We ask at which pressure the volume per atom of ZnAlGaSe4 (I-4) reaches 23.174 Å³, within 0.050 Å³. PET-OMat-S+D3(BJ) calculations in UPET answer this. Calculations are available only at 0, 0.5, 1 and 2 GPa.

A first run at 0 GPa yields 23.662 Å³. Because pressure lowers the volume per atom, a result that is too high points to 1 GPa. That setting gives 23.147 Å³. The tolerance is met, and the search ends here. Interpolated, the setting for exactly 23.174 Å³ is about 0.948 GPa.